Here we ask which of 13 crystals of two elements comes within 0.10 eV of a minimum direct gap of 2.35 eV. Calculations with PBE+D4 in VASP 6.6.1 are run for one candidate after another. The structures used here come from an earlier relaxation with PBE. The following table gives the known mean atomic mass for every candidate.

```
candidate,structure,mean atomic mass (u)
CdS,wurtzite,72.2
ZnO,P6_3mc,40.7
AlP,wurtzite,29.0
GaN,wurtzite,41.9
ZnO,wurtzite,40.7
BaSe,rock salt,108.2
AgI,zinc blende,117.4
ZnS,P6_3mc,48.7
BP,zinc blende,20.9
Ga2O3,C2/m,37.5
GaP,zinc blende,50.3
KCl,CsCl type,37.3
MgO,P6_3mc,20.2
```

Among crystals of two elements, a higher mean atomic mass usually goes with a smaller minimum direct gap, according to earlier results. This helps us decide which candidate to try next.

1. Starting with MgO, we find a minimum direct gap of 3.45 eV.
2. That is too high, so next we take a crystal with a higher mean atomic mass: ZnS, whose mean atomic mass is 48.7 u. It gives 2.03 eV.
3. From a straight line through the previous two results, the target should sit at a mean atomic mass near 42.3 u. The best match left is GaN, whose mean atomic mass is 41.9 u, and it gives 1.71 eV.
4. The result for GaN moved away from the target, against the rule of thumb, so mean atomic mass is not all that matters. The search goes on. We are too low, which points to a crystal with a lower mean atomic mass. With 29.0 u, AlP fits, and it gives 2.35 eV.

AlP meets the target with 2.35 eV, after four runs.